### Which of the sheets that contain phosphorus has the wanted ionisation energy

The question here is which of 13 sheets that contain phosphorus has an ionisation energy of 4.77 eV, within 0.05 eV. The ionisation energy is calculated with PBE+D3(BJ) in Quantum ESPRESSO, one candidate at a time. Earlier calculations give the band gap for every candidate, as shown in the following table.

| candidate | form | band gap (eV) |
|---|---|---|
| GeP | 3 layers | 0.554 |
| In2PBr | single layer | 0.296 |
| BP | single layer | 0.895 |
| Zn2PCl | single layer | 0.184 |
| P2S3 | 2 layers | 1.955 |
| SiGeP2 | single layer | 1.591 |
| P2Se3 | 2 layers | 1.591 |
| InCuP2Se6 | single layer | 0.597 |
| AlB3P2N2 | single layer | 1.674 |
| SiP | 2 layers | 1.439 |
| LiPH2O2 | 2 layers | 5.342 |
| Al2PCl | single layer | 0.656 |
| ZnPS3 | 3 layers | 2.098 |

We rely on a trend seen in earlier results for sheets that contain phosphorus. Those with a larger band gap mostly have a higher ionisation energy.

The first candidate is P2S3, whose ionisation energy comes out at 5.52 eV. The value is too high, which points to a smaller band gap. The next choice, Zn2PCl at 0.184 eV, yields 4.19 eV. Drawing a straight line through the last two results, we expect the target near a band gap of 0.956 eV. BP, with 0.895 eV, is the nearest remaining candidate and gives 5.11 eV. A straight line through the two latest results meets the target at a band gap of about 0.632 eV, so the next candidate is Al2PCl, at 0.656 eV. It yields 6.06 eV. Al2PCl moves the result away from the target, against what its band gap would suggest. The search continues with this in mind. Since the result exceeds the target, the next choice is GeP, whose band gap of 0.554 eV is smaller. It yields 4.80 eV. This crystal is the one the search was for. It took five runs to find it.